**Selecting from crystals of space group P4_322 by lattice parameter c**

This entry records a search among 16 crystals of space group P4_322 for one with a lattice parameter c of 8.493 Å, within 0.050 Å. Candidates are calculated one after another with PBE+U, using VASP.

Each candidate's mean atomic mass is available beforehand and is given in the table.

```
candidate,mean atomic mass (u)
LiCrSbO4,35
NaMnSbO4,38
VAgSbO4,49
HfZnCoO4,52
TaMnAgO4,58
ZnCrCdO4,42
MgZnCrO4,29
MnZnNiO4,35
LiCrBiO4,47
VAgBiO4,62
ZnCrRhO4,41
NaVCuO4,29
VHgSbO4,62
TaFeCuO4,52
LiNbMnO4,31
NaMnRuO4,35
```

Earlier results for crystals of space group P4_322 show that those with a higher mean atomic mass mostly have a larger lattice parameter c, which guides the choice of candidate.

The first candidate is NaMnSbO4, with a lattice parameter c of 8.740 Å.

The result exceeds the target, so a crystal with a lower mean atomic mass is needed. LiNbMnO4, with 31 u, gives 8.638 Å.

The value is above the target. The next candidate has a lower mean atomic mass: MgZnCrO4, at 29 u, which gives 8.479 Å.

This is the crystal that matches 8.493 Å, so the search finishes here.